**Screening crystals that contain strontium by formation energy**

A formation energy of -0.554 eV/atom, within 0.100 eV/atom, is sought among 12 crystals that contain strontium. The formation energy of each candidate is obtained separately from a PBE calculation in GPAW 26.7.0. The following table gives, for each candidate, the volume per atom obtained in earlier calculations.

| candidate | volume per atom (Å³) |
|---|---|
| Sr2AgAuP2 (P-6m2) | 23.773 |
| Sr2TaVO6 (P4/mmm) | 12.825 |
| Sr2MnCoO6 (Fm-3m) | 11.449 |
| SrCaZr2O6 (P4/mmm) | 14.256 |
| Ba2SrSn3O9 (P-3m1) | 14.296 |
| BaSrTi2O6 (Pmm2) | 12.858 |
| BaSr4Al9 (R-3m) | 25.871 |
| SrMnFeAsO6 (R3) | 12.305 |
| Sr2HfRuO6 (I4/m) | 13.193 |
| SrZrAl2O6 (Imm2) | 10.665 |
| SrCuOF (P4/nmm) | 13.998 |
| SrTiAl2O6 (P4/mmm) | 10.181 |

Among crystals that contain strontium, a larger volume per atom has generally gone together with a higher formation energy in earlier results, which helps to decide which candidate to try. The search opens with SrZrAl2O6, for which the result is -2.998 eV/atom. As the result is too low, the search moves to a larger volume per atom and takes BaSr4Al9 (25.871 Å³), which comes out at -0.261 eV/atom. A straight line through the last two results puts the target at a volume per atom of about 24.243 Å³. Of the candidates left, Sr2AgAuP2 comes nearest, at 23.773 Å³, and gives -0.853 eV/atom. After three runs, the closest result remains that of BaSr4Al9, at -0.261 eV/atom. The search rule and the values obtained so far indicate that the wanted crystal has a volume per atom between 23.773 Å³ and 25.871 Å³, and as no untried candidate lies in that range, the search ends without a match.